Searching crystals that contain sulfur for a chosen band gap

We search 10 crystals that contain sulfur for a band gap of 2.760 eV, within 0.090 eV. Candidates are calculated one by one with LDA in FLEUR. The structures were relaxed beforehand with PBEsol.

The mean atomic mass of every candidate is known in advance. It is listed below.

```json
[
  {"candidate": "SnS2", "structure": "I-42d", "mean atomic mass (u)": 61},
  {"candidate": "Mg4Te2SeS", "structure": "P-42m", "mean atomic mass (u)": 58},
  {"candidate": "Mn2SeS", "structure": "P-6m2", "mean atomic mass (u)": 55},
  {"candidate": "Zn3CdSeS3", "structure": "R3m", "mean atomic mass (u)": 60},
  {"candidate": "CaSn3SeS3", "structure": "P4/mmm", "mean atomic mass (u)": 71},
  {"candidate": "Na8SeS3", "structure": "Pm-3m", "mean atomic mass (u)": 30},
  {"candidate": "Cd4Te2SeS", "structure": "Cm", "mean atomic mass (u)": 102},
  {"candidate": "Mg3ZnS4", "structure": "P-43m", "mean atomic mass (u)": 33},
  {"candidate": "Sn2SeS", "structure": "R-3m", "mean atomic mass (u)": 87},
  {"candidate": "Rb2S", "structure": "antifluorite", "mean atomic mass (u)": 68}
]
```

Earlier results on crystals that contain sulfur show mean atomic mass and band gap moving in opposite directions in most cases. So a higher mean atomic mass points to a smaller band gap.

We start with Sn2SeS, which gives 0.000 eV. Since the value is too low, the next candidate has a lower mean atomic mass. That is Mg3ZnS4, with 33 u. Its result is 2.756 eV. This is the crystal we looked for.